Worked example: a target volume per atom among crystals of space group Pmm2

Which of these 11 crystals of space group Pmm2 reaches a volume per atom of 19.4 Å³, within 0.2 Å³? Candidates are calculated singly with rev-vdW-DF2 in VASP 6.6.1. The table below lists the mean atomic mass of each candidate, known in advance.

| candidate | mean atomic mass (u) |
|---|---|
| FeNiTeSe | 80.28 |
| FeCoPI | 68.16 |
| FeCoPBr | 56.41 |
| MnCuTeSe | 81.26 |
| W2Te3Se | 138.24 |
| TiSiSnC | 51.67 |
| FeCoPCl | 45.30 |
| AlIrSb2O6 | 55.87 |
| TiPbSO2 | 63.83 |
| HfNbW2Se8 | 105.90 |
| AlBAs2 | 46.91 |

Guide: in earlier results for crystals of space group Pmm2, the volume per atom is mostly larger where the mean atomic mass is higher. We start with FeCoPI: 18.5 Å³. The result is below the target, so we move to a higher mean atomic mass and take MnCuTeSe, at 81.26 u. Result: 22.1 Å³. The result is above the target, so we move to a lower mean atomic mass and take FeNiTeSe, at 80.28 u. Result: 19.5 Å³. Its value matches 19.4 Å³ within the tolerance, so this is the crystal looked for.